PBEsol calculations in Quantum ESPRESSO 7.5 are used to find, among 17 crystals that contain oxygen, one with a minimum direct gap of 4.071 eV. A result within 0.100 eV counts as a match. Candidates are calculated one by one.

For each candidate, the formation energy is known from earlier calculations. The values follow.

| candidate | structure | formation energy (eV/atom) |
|---|---|---|
| Zn2GeO4 | I-42d | -1.6012 |
| LaYO3 | C2/m | -3.5342 |
| ScTaO4 | C2/m | -3.2698 |
| BaBiBrO2 | I4mm | -1.9238 |
| TiSiO4 | C2/m | -2.8729 |
| ZrSiO4 | P2 | -3.0442 |
| Mg2SiO4 | Pnma | -2.9095 |
| TiAl2PbO6 | P4/mmm | -2.2740 |
| Si3GeO8 | P2 | -2.4794 |
| Sr2ZrTiO6 | Pmm2 | -3.2952 |
| LaYSc2O6 | P4/mmm | -3.3040 |
| V2O5 | Pbam | -2.3086 |
| ZrHfSi2O8 | C222 | -2.9887 |
| LaAlO3 | R-3 | -3.1282 |
| MgGa2O4 | R3m | -2.1960 |
| BaSrZr2O6 | I-42m | -3.3867 |
| Ag2CO3 | P2_1/m | -0.7704 |

Within crystals that contain oxygen, the minimum direct gap is mostly smaller where the formation energy is higher. Earlier results show this trend. It guides which candidate comes next. BaSrZr2O6 is calculated first. It gives 3.554 eV. Too low. LaYO3 is chosen next for its lower formation energy of -3.5342 eV/atom. The result is 4.125 eV. This crystal is the one sought. The search ends.